### The band gap of SnO2 (rutile) as a function of the biaxial strain in the (100) plane

At which biaxial strain in the (100) plane does the band gap of SnO2 (rutile) come to 2.02 eV, within 0.04 eV? This question is answered here with r2SCAN calculations in the unnamed code. Only the settings -3.6, -2.4, -1.2 and 0 % were available for the runs.

The search begins at 0 %, where the result is 1.77 eV. A value below the target was obtained in the first run, which used a setting at one end of the range. The search is therefore continued on the one remaining side, with -1.2 %. The result is 1.91 eV. Drawing a straight line through the last two results, the target would be reached at about -2.1 %. The closest setting available is -2.4 %, and it gives 2.09 eV. Neither -2.4 % nor -1.2 % meets the tolerance, although the target of 2.02 eV lies between their results and the two settings are neighbours. The closest result is 2.09 eV, from -2.4 %. Drawing a straight line between both results gives about -1.9 % for the target.